The task is to find, among 11 crystals of three elements, a crystal whose band gap is 6.5 eV within 0.2 eV. Each candidate is calculated in turn with GLLB-SC, using GPAW. The crystal structures had been relaxed beforehand with PBE. The table lists the candidates together with their mean atomic masses, which are already known.

\begin{tabular}{lrr}
\hline
candidate & structure & mean atomic mass (u) \\
\hline
LiYO2 & P2\_1/c & 32 \\
BaMg2As2 & P-3m1 & 67 \\
HfSi3O8 & C2/m & 33 \\
Sc2InN3 & C2/m & 41 \\
Ti3GeO8 & C2 & 29 \\
Pb4SeS3 & Pm-3m & 125 \\
TaNbO5 & Pmm2 & 51 \\
ZrSiC2 & Cm & 36 \\
GaCuS2 & I-42d & 49 \\
HfGe2N4 & Pm & 54 \\
Zn6Se5S & Cm & 68 \\
\hline
\end{tabular}

We are guided by earlier results for crystals of three elements: within this group, a higher mean atomic mass mostly goes with a smaller band gap. Starting with Pb4SeS3, the calculation gives 1.1 eV. Too low, so a lower mean atomic mass is wanted. We take BaMg2As2 (67 u), which yields 2.3 eV. To bring the value up, we move to LiYO2, whose mean atomic mass of 32 u is lower. Its result is 7.6 eV. From a linear estimate, a mean atomic mass of about 39 u should hit the target. Of the remaining crystals, Sc2InN3 is closest at 41 u, and its result is 2.6 eV. A linear estimate from the last two results points to a mean atomic mass of roughly 34 u. Among those not yet tried, HfSi3O8 lies nearest with 33 u, and we obtain 6.5 eV. HfSi3O8 meets the target with 6.5 eV, after five runs.